**Finding the biaxial strain in the (010) plane that gives ScGaO3 (Cm) a wanted mean nearest-neighbour distance**

We want the mean nearest-neighbour distance of ScGaO3 (Cm) to be 1.9548 Å, within 0.0010 Å, and vary the biaxial strain in the (010) plane to get there. The calculations use PBE in the unnamed plane-wave code. The available settings are -2.4, -1.6, -0.8 and 0 %. Runs at other values are not possible.

Starting at 0 %, the value comes out as 1.9616 Å. Current value: too high. Because stretching a crystal usually moves its atoms apart, the search moves toward −0.8 %. Result: 1.9550 Å. The result falls within the tolerance. No further runs are needed.